## Adjusting biaxial strain in the (0001) plane to reach a target volume per atom for Zr2Hf3C2N3 (R3m)

To identify the biaxial strain in the (0001) plane giving a volume per atom of 11.667 Å³ (tolerance 0.020 Å³) for Zr2Hf3C2N3 (R3m), we performed PET-OMAD-S calculations in UPET at several settings. Runs are available at -1.6, -0.8, 0, +0.8 and +1.6 % and at no other settings.

A calculation at 0 % gives a value of 11.902 Å³. Because stretching a crystal usually gives it more volume, a result that is too high points towards −1.6 %. The calculation at that setting gives 11.672 Å³. This lies within the tolerance, and the search ends here.